Adjusting biaxial strain in the (0001) plane to reach a target Fermi velocity for IrSe2 (CdI2 type)

The question is which biaxial strain in the (0001) plane brings the Fermi velocity of IrSe2 (CdI2 type) to 4.101 ×10⁵ m/s, within 0.030 ×10⁵ m/s. It is answered by LDA calculations carried out with GPAW 26.7.0. Runs are available at -1.2, 0, +1.2 and +2.4 % and at no intermediate or further settings.

At 0 %, the first calculation gives 4.534 ×10⁵ m/s.

The first value exceeds the target. To find which way to go, +1.2 % is tried next, which gives 4.331 ×10⁵ m/s.

A linear estimate from the last two results gives about +2.6 %. The closest setting that can be used is +2.4 %, and it gives 4.104 ×10⁵ m/s.

Since this is close enough to 4.101 ×10⁵ m/s, the search is complete.